One by one, 15 point defects in crystals that contain lithium are calculated with r2SCAN in the unnamed plane-wave code, with the goal of finding a maximum gap near the Fermi level of 5.4 eV within 0.2 eV. As a starting point, the following table gives the change in volume per atom of each candidate, taken from earlier calculations.

```
candidate    crystal structure                                                             defect  change in volume (%)
Li2MnN2                  P-3m1                                                            4.17% C                  0.50
LiNb3O8                   Cmcm                                         Cd-doped, cell of 48 atoms                  2.25
LiCr3O8                   Pnnm                                         Be-doped, cell of 48 atoms                 -0.69
LiAuTe                    Fddd                                         Mg-doped, cell of 24 atoms                 -3.05
Li2O                      Pnma                                         Se-doped, cell of 48 atoms                  8.02
LiC                       Immm  Ca-doped, −1% biaxial strain in the (001) plane, cell of 64 atoms                  1.88
Li2In2SeS3                  C2                                                           12.5% Sn                  0.83
BaLiAgGeSe4                I-4                                         Ga-doped, cell of 32 atoms                 -0.62
KNaLi6Pb2O8                 P1                                         Mg-doped, cell of 36 atoms                  2.33
LiNbO3                     R-3                                         Ta-doped, cell of 40 atoms                  0.00
LiZrAlPd                 F-43m                                         Ta-doped, cell of 32 atoms                 -0.73
Li3NbS4                  P-43m                                                           8.33% Ga                  3.46
LiAlO2                P4_12_12                                         Co-doped, cell of 32 atoms                  1.10
LiGe2N3                 Cmc2_1                                         Sb-doped, cell of 36 atoms                  2.73
LiVMnO4                   Cmcm                                                            6.25% N                 -1.50
```

Earlier results give a useful pointer here: among point defects in crystals that contain lithium, those with a larger change in volume per atom tend, in most cases, to have a larger maximum gap near the Fermi level as well.

A first calculation on Ga-doped BaLiAgGeSe4 yields 1.2 eV. Since the value is too low, we move to a crystal with a larger change in volume per atom, namely Li3NbS4 with 8.33% Ga at 3.46 %. Its result is 1.8 eV. This is too low, so a crystal with a larger change in volume per atom is chosen next: Se-doped Li2O, with a change in volume per atom of 8.02 %. It gives 5.7 eV. After three runs, the search closes without finding the crystal it was looking for. Judging from the results and the guiding rule, that crystal should have a change in volume per atom somewhere between 3.46 % and 8.02 %, yet no remaining candidate lies in this interval. The nearest value obtained was 5.7 eV, for Se-doped Li2O.